This page tracks a search among 11 crystals that contain iron. The goal is a density of 8.278 g/cm³, give or take 0.200 g/cm³. Candidates are calculated one by one with PET-OMat-S in UPET. We list the mean atomic mass of each candidate, which is already known.

```
candidate  structure  mean atomic mass (u)
Fe2Pd5Pt      P4/mmm                   105
FeCoSb4         Fdd2                   100
MnFeNi2         Pmmm                    57
TaNbFe2O8       Imm2                    43
FeIrP           Amm2                    93
Fe8Co5Pd3       Cmm2                    66
FeCoNi2B2       Fmm2                    42
FeCo2Ni         C2/m                    58
FeCo6Pt        Fm-3m                    76
AlFeBi2O6     P4/mmm                    60
Fe2Ni5Pt        Pmm2                    75
```

Earlier results for crystals that contain iron show a trend. Those with a higher mean atomic mass mostly have a higher density. We use this to guide the choice.

For TaNbFe2O8, the first candidate, we get 6.149 g/cm³. The value falls short. Fe8Co5Pd3 has a higher mean atomic mass, namely 66 u. We calculate it and get 8.820 g/cm³. A straight line through the last two points hits the target near a mean atomic mass of 61 u. The best remaining match is AlFeBi2O6, at 60 u. Its result is 8.932 g/cm³. The result for AlFeBi2O6 does not follow the trend. The mean atomic mass is not the only thing that counts. Since the value is too high, we look for a lower mean atomic mass. MnFeNi2 has 57 u. It gives 8.085 g/cm³. This is the crystal the search was after. It took four runs to find it.